The question here is which biaxial strain in the (001) plane gives Ge3PbSe4 (Pm) a volume per atom of 25.146 Å³, to within 0.100 Å³. Calculations with rev-vdW-DF2, run in VASP 6.6.1, are used to answer it. We can perform runs at -1.5, 0, +1.5 and +3 %, but at no other settings.

Run 1 is made at 0 %. It gives 24.910 Å³. Because stretching a crystal usually gives it more volume, a result that is too low tells us which side to search next. The protocol takes +3 % and obtains 26.077 Å³. With the target between the values at 0 % and +3 %, the next setting is +1.5 %, which lies between them. The result is 25.496 Å³. The target of 25.146 Å³ lies between the results for 0 % and +1.5 %, which are neighbouring settings, but neither result is within the tolerance. The closest is 0 %, with 24.910 Å³. A straight line between the two results reaches the target at about +0.6 %.

To close the protocol, the runs are listed below in the same order in which they were made.

```
strain (%)  volume per atom (Å³)
0                         24.910
3                         26.077
1.5                       25.496
```